This search runs through 14 crystals that contain chlorine, one calculation at a time, until one has an effective hole mass of 1.393 mₑ, within 0.040 mₑ. All calculations use LDA in CP2K. Previous calculations have established the band gap of every candidate. These values are collected in the following table.

| candidate | band gap (eV) |
|---|---|
| Ga2NCl (Pmn2_1) | 1.728 |
| Bi2PICl2 (Pmn2_1) | 0.801 |
| In3Br2Cl (P-6m2) | 0.667 |
| ZnCdBr2Cl2 (Cm) | 2.868 |
| K4BrCl3 (Pmmm) | 4.525 |
| Ag4I3Cl (P3m1) | 0.773 |
| CsRbScTlCl6 (F-43m) | 3.005 |
| ZrPCl (P3m1) | 1.601 |
| Rb2Sn2BrCl5 (Cmmm) | 0.401 |
| CsMgCl3 (R-3m) | 4.733 |
| Na2CdCl2F2 (P4/mmm) | 2.639 |
| Al2NCl (Pmn2_1) | 0.819 |
| BiSCl (Pnma) | 1.567 |
| CsRbAgSbCl6 (F-43m) | 0.865 |

In earlier results for crystals that contain chlorine, the band gap and the effective hole mass have mostly risen together, so that a larger band gap meant a larger effective hole mass. The search follows this trend. The calculation for CsRbScTlCl6, the first candidate, gives 0.585 mₑ. The result is below the target. Turning to a crystal with a larger band gap, we pick CsMgCl3 (4.733 eV) and get 1.415 mₑ. The calculation for CsMgCl3 gives 1.415 mₑ, close enough to 1.393 mₑ, and the search ends after two runs.